Locating the wanted surface energy among films that contain germanium

The search covers 11 films that contain germanium and looks for a surface energy of 1.0 J/m² within 0.1 J/m². Each candidate is calculated in turn with SevenNet-0+D3(BJ) in SevenNet.

From earlier calculations, the candidates have the following values of mean nearest-neighbour distance:

| candidate | crystal structure | film | mean nearest-neighbour distance (Å) |
|---|---|---|---|
| HfGeO4(100) | Cmmm | 9.8 Å | 1.92 |
| Si3GeO8(100) | Cmmm | 9.1 Å | 1.76 |
| SiGeO4(100) | Pmn2_1 | 4.2 Å | 1.70 |
| GeO2(001) | rutile | 5.8 Å | 1.81 |
| Ca4SiGe(101) | P4/mmm | 4.1 Å | 3.06 |
| TiGeO4(010) | Cmmm | 9.6 Å | 1.89 |
| Mg6SiGe2(100) | Immm | 9.1 Å | 2.71 |
| GeSnO4(010) | P2_1/c | 9.3 Å | 1.91 |
| SiGe2Pb3C6(10-10) | P31m | 15.6 Å | 2.03 |
| ZrGeO4(010) | Cmmm | 16.9 Å | 1.94 |
| Al2SiGeO7(010) | Cm | 3.9 Å | 1.77 |

In earlier results on films that contain germanium, mean nearest-neighbour distances and surface energies mostly move in opposite directions, a larger mean nearest-neighbour distance going with a lower surface energy. The search relies on this.

The search starts with SiGeO4(100), whose surface energy comes out as 2.2 J/m². Next, with a larger mean nearest-neighbour distance: Mg6SiGe2(100) (2.71 Å), giving 1.0 J/m². With this crystal the target 1.0 J/m² is met, and the search ends after two runs.